This section shows how the biaxial strain in the (001) plane needed for a maximum zone-centre phonon frequency without LO shift of 145.9 cm⁻¹ in PtSn2 (fluorite) can be found by calculation. We accept a deviation of 0.8 cm⁻¹ and use PBEsol in GPAW. The calculations can be carried out only at the following settings: -2.4, -1.6, -0.8 and 0 %.

Our starting point is 0 %, which gives 143.9 cm⁻¹. With the first run at an end of the range and its result too low, the remaining candidates lie on one side. −1.6 % is run next and gives 152.3 cm⁻¹.

The runs at −1.6 % and 0 % lie on either side of the target. We therefore choose −0.8 %, which lies between them, and obtain 148.1 cm⁻¹. The search ends without a setting that meets the tolerance. The target of 145.9 cm⁻¹ lies between the results for −0.8 % and 0 %, which are neighbouring settings, but neither result is close enough. The closer of the two is 0 %, with 143.9 cm⁻¹. A straight line between the two results reaches the target at about −0.38 %.